We have 12 crystals of space group Imma and want one whose formation energy is -1.665 eV/atom, give or take 0.070 eV/atom. The formation energy is calculated with GPAW at the r2SCAN level, one crystal at a time.

Before we start, here is the mean atomic mass of each candidate, which is known in advance.

```json
[
  {"candidate": "ZrSnS4", "mean atomic mass (u)": 56},
  {"candidate": "ZnCdSiO4", "mean atomic mass (u)": 39},
  {"candidate": "TaRu", "mean atomic mass (u)": 141},
  {"candidate": "SiGe2", "mean atomic mass (u)": 58},
  {"candidate": "Sr2BiSb2P", "mean atomic mass (u)": 110},
  {"candidate": "CdPb3Te4", "mean atomic mass (u)": 156},
  {"candidate": "HfSnSe4", "mean atomic mass (u)": 102},
  {"candidate": "CrWO6", "mean atomic mass (u)": 41},
  {"candidate": "BaCu2PbTe4", "mean atomic mass (u)": 123},
  {"candidate": "AlCuRu", "mean atomic mass (u)": 64},
  {"candidate": "WMo", "mean atomic mass (u)": 140},
  {"candidate": "ZrVW", "mean atomic mass (u)": 109}
]
```

For crystals of space group Imma, earlier results suggest that the formation energy is mostly higher where the mean atomic mass is higher. This is our guide in choosing the next candidate.

We start with WMo, whose formation energy comes out as -0.003 eV/atom. Since the value is too high, we look for a lower mean atomic mass. CrWO6 has 41 u, and its result is -1.811 eV/atom. Using a linear estimate from the last two results, the target should lie at a mean atomic mass of about 49 u. The nearest candidate left is ZrSnS4, at 56 u, which gives -1.112 eV/atom. It is worth pausing to see why we stop here. The guiding rule, together with what we have calculated, tells us that mean atomic mass ought to lie between 41 u and 56 u. When we check the remaining candidates, none of them does. The best result we obtained was for CrWO6, at -1.811 eV/atom, after three runs in all.